Let's find which of 10 crystals of space group P3m1 reaches a mean nearest-neighbour distance of 2.52 Å, within 0.03 Å. The mean nearest-neighbour distance of each candidate comes from PBEsol in GPAW, one at a time. Here's the mean atomic mass of each candidate, known before we start.

```
candidate	mean atomic mass (u)
TaNbVC3	60.14
Mg3Hg5SeS7	86.20
NiCuIr	104.82
Ge2SnSe2S	75.66
CuAg	85.71
CaAlSiH	24.04
Ti3Nb3Al2C4	43.69
Sr3GeS	73.51
Pb2SbI	165.76
Al2Ga5Ge	59.40
```

So for crystals of space group P3m1, the earlier results suggest a rule: when the mean atomic mass is higher, the mean nearest-neighbour distance is mostly larger too. We use that to pick candidates.

The first candidate is Pb2SbI, which gives 3.13 Å. Since that's too high, we look for a lower mean atomic mass. For NiCuIr the mean atomic mass is 104.82 u, and the result is 2.51 Å. So this crystal is the match, and the search ends after two runs.